Using VASP with PBEsol, I looked for the strain along [001] under uniaxial stress at which the band gap of Ba2TiSnO6 (Fm-3m) came to 2.938 eV, allowing a deviation of 0.009 eV. The set of settings open to calculation was -2, -1, 0, +1 and +2 %, and nothing else.

I started at 0 %, which gave 2.872 eV.

The result fell short of the target, and I did not yet know which way to go, so I ran -2 % next to find out. It gave 2.944 eV.

The result was within the tolerance, which ended the search after two runs.